The aim is to find the pressure for which ZnS (zinc blende) has a maximum zone-centre phonon frequency without LO shift of 287 cm⁻¹, with a tolerance of 2 cm⁻¹. Each run is a calculation with PBE in VASP. Results can be looked up for the settings 0, 2, 4 and 6 GPa, but not for any intermediate setting.

The search begins with a run at 2 GPa. The result is 275 cm⁻¹. That is too low, and one run alone does not show which way to go, so a second run is made at 4 GPa. It gives 287 cm⁻¹. That is close enough to the target of 287 cm⁻¹, and the search ends after two runs.